Question: which biaxial strain in the (001) plane gives Mg5CdO6 (C2/m) a band gap of 2.943 eV, to within 0.010 eV? Runs with VASP at the PBEsol level settle it. No setting other than -0.75, 0, +0.75 and +1.5 % can be run.

At 0 %, the starting value is 2.862 eV. The value is too low. With only one point, the direction is unclear, so we try +0.75 %, which gives 2.778 eV.

From a straight line through the last two runs, the estimate is -0.72 %. The run at -0.75 %, nearest to it, gives 2.937 eV. That matches 2.943 eV within tolerance, so the search stops here, after three runs.